**On the biaxial strain in the (001) plane required for a prescribed density of Y6ScInN8 (C2/m)**

Calculations with PBEsol in VASP are used to find the biaxial strain in the (001) plane at which the density of Y6ScInN8 (C2/m) is 6.16 g/cm³, within 0.02 g/cm³. The available runs are restricted to -1, 0, +1 and +2 %, and no intermediate settings can be computed.

The first run, at -1 %, gives 6.19 g/cm³.

The current value is too high. It is known that stretching a crystal usually lowers its density. The search therefore moves to 0 %, which yields 6.10 g/cm³.

The available settings do not include one that reaches 6.16 g/cm³ within the tolerance. The results for the neighbouring settings -1 % and 0 % lie on either side of it, with -1 % the closer at 6.19 g/cm³. Linear interpolation between these results gives about -0.7 %.